### Locating the target elastic constant C11 in a screen of crystals that contain cadmium

We look for a crystal among 10 crystals that contain cadmium with an elastic constant C11 of 42 GPa, to within 8 GPa. Each run covers one candidate, with MACE-MPA-0 in MACE. The table lists the formation energy of each candidate as obtained in earlier calculations.

| candidate | structure | formation energy (eV/atom) |
|---|---|---|
| Cd2SbI | R-3m | −0.218 |
| CdHgTeSe | I-4m2 | −0.367 |
| Cd4Te2SeS | P3m1 | −0.535 |
| Mg3Cd3SeS5 | P3m1 | −0.998 |
| CdCu2Sn | P-6m2 | 0.071 |
| TiCd2SnO6 | R3 | −1.979 |
| Li2Ga2CdSn | R3m | −0.181 |
| CdO | wurtzite | −1.144 |
| TiCdTeO2 | P4/mmm | −1.518 |
| GaCd2AgS4 | I-42m | −0.587 |

The choice is guided by earlier results for crystals that contain cadmium: there, a higher formation energy mostly means a lower elastic constant C11.

Starting with Cd4Te2SeS, we obtain an elastic constant C11 of 56 GPa. Too high. We move to a higher formation energy and take CdHgTeSe (−0.367 eV/atom), which gives 59 GPa. CdHgTeSe goes against the expected trend and lands further from the target, so more than formation energy matters here. The search continues. Since the value is too high, we pick Cd2SbI, whose formation energy is higher at −0.218 eV/atom. The result is 39 GPa. This crystal is therefore the one looked for. Search complete after three runs.